For TiB (Pnma), the thickness of a film with (001) faces is varied until the calculated density of states near the Fermi level equals 0.72 states/eV per atom within 0.02 states/eV per atom. All runs use PBE in VASP 6.6.1. Before these calculations, the structures had been relaxed with PBEsol. Calculations are available only at the settings 4.5, 6.8, 9.1 and 11.3 Å.

A first calculation at 4.5 Å gives a value of 1.00 states/eV per atom. First run: extreme setting, value too high. Only the settings on one side remain, so 9.1 Å comes next. Result: 0.73 states/eV per atom. This meets the target of 0.72 states/eV per atom within the tolerance, and the search concludes after two runs.